**Selecting from crystals of three elements by their densities**

The search concerns 11 crystals of three elements, and the goal is a density of 10.333 g/cm³, within 0.300 g/cm³. With PBEsol in GPAW, the candidates are calculated one at a time.

The following table gives the mean atomic mass, known already, for all candidates.

| candidate | structure | mean atomic mass (u) |
|---|---|---|
| TiNbN2 | Pmm2 | 42.2 |
| ZrHf2N2 | P2/m | 95.2 |
| W2Si3Ge | C2/m | 87.4 |
| K4HgP2 | R-3m | 59.8 |
| NaAsF6 | R-3 | 26.5 |
| Mo2SiC | P-6m2 | 58.0 |
| Sb3Se2S | P-3m1 | 92.5 |
| KNaBr2 | P-3m1 | 55.5 |
| SiGe5N8 | F-43m | 35.9 |
| NaHg2Bi | Heusler | 158.3 |
| In3AsP2 | I-4m2 | 80.2 |

Earlier results for crystals of three elements show that those with a higher mean atomic mass mostly have a higher density. This trend guides the choice of candidates.

The first candidate is Mo2SiC, whose density comes out at 7.839 g/cm³.

Below the target as it is, this result calls for a crystal with a higher mean atomic mass. The choice falls on W2Si3Ge, with 87.4 u, which gives 10.528 g/cm³.

Here the target of 10.333 g/cm³ is met, and the crystal in question has been found after two runs.